The question here is which pressure brings the static permittivity of GaAl3N4 (P-4m2) to 8.45, within 0.04. We answer it with PBEsol calculations in VASP. Results can be obtained for 0, 5, 10, 15 and 20 GPa and nothing in between.

The search opens at 0 GPa, with a result of 8.90. The opening run sat at one end of the range of settings, and its value was too high. With only one direction left to explore, we move to 5 GPa, which produces 8.64.

The linear estimate from the last two runs is about 8.7 GPa. The nearest setting to that is 10 GPa, and the run there gives 8.42. That is close enough, and the search ends.